I wanted to find the shear strain between [110] and [001] at which the mean nearest-neighbour distance of Mo (bcc) reaches 2.733 Å, within 0.001 Å, using spline MEAM calculations in LAMMPS. Calculations can be carried out at 0, +0.75, +1.5 and +2.25 % and at no other setting.

I started at 0 % and obtained 2.743 Å. I started at the end of the available range and got a value that was too high. That leaves only the settings on one side, and I continued with +1.5 %, which gave 2.724 Å.

A straight line through the last two runs reaches the target at about +0.79 %. The nearest available setting is +0.75 %, which gave 2.733 Å. The result lies within the tolerance of the target, so no further runs are needed.